## On the biaxial strain in its plane needed for a given mean nearest-neighbour distance in Bi2Se3 (single layer)

The question here is the biaxial strain in its plane at which Bi2Se3 (single layer) attains a mean nearest-neighbour distance of 2.931 Å, within 0.001 Å, and it is answered by calculations with PBE in GPAW. Runs could be performed at 0, +1, +2 and +3 % and at no other settings.

Starting at 0 %, the value obtained is 2.922 Å. Here the value was too low, and stretching a crystal usually moves its atoms apart. The next setting chosen on that basis was +1 %, giving 2.931 Å. Since this is within the tolerance of the target value, the search was complete after two runs.